The aim is to find the strain along [110] under uniaxial stress at which the minimum direct gap of GeO2 (rutile) reaches 1.62 eV, within 0.01 eV. This is determined by calculations with PBEsol in VASP. Only the settings -2, -1, 0, +1 and +2 % can be used for the runs.

At -2 %, the first calculation yielded 1.67 eV.

A value that was too high was obtained with the first run, which used an extreme setting. Settings on one side only are left to be tried. -1 % was run next and yielded 1.62 eV. The target of 1.62 eV is thereby met within the tolerance, and the search was stopped.